# Matching a required band gap within crystals that contain zirconium

The task is to find, among 9 crystals that contain zirconium, one whose band gap is 2.248 eV within 0.200 eV. The band gap comes from revPBE calculations in Quantum ESPRESSO 7.5, run for one candidate at a time. The crystal structures were relaxed with PBE beforehand, and these calculations use those geometries. Here is the mean atomic mass for all candidates, which was known beforehand.

| candidate | mean atomic mass (u) |
|---|---|
| ZrHfRu3N5 (Imm2) | 64.30 |
| NaZrTiBiO6 (Cm) | 46.71 |
| SrZrO3 (Imma) | 45.37 |
| Zr2HfSiO8 (I-4m2) | 43.08 |
| ZrFePd (Imma) | 84.50 |
| Zr3TaC4 (P-6m2) | 62.83 |
| ZrTi2VSi4 (Pmmm) | 43.78 |
| Zr2Hf3N5 (R-3m) | 78.80 |
| ZrHfSiGeO8 (I-4) | 41.54 |

The choice follows a trend seen in earlier results for crystals that contain zirconium: those with a higher mean atomic mass mostly have a smaller band gap.

I started with ZrHfSiGeO8 and got a band gap of 4.130 eV. The result is above the target, so I moved to a crystal with a higher mean atomic mass, namely Zr3TaC4 at 62.83 u. It gives 0.000 eV. A linear estimate from the last two points places the target near a mean atomic mass of 51.24 u. The nearest candidate left is NaZrTiBiO6 (46.71 u), which gives 3.190 eV. The closest we got was 3.190 eV for NaZrTiBiO6. Based on the computed values and the rule the search followed, the mean atomic mass we are looking for should lie between 46.71 u and 62.83 u. There is no untried candidate in that range, so the search stops here.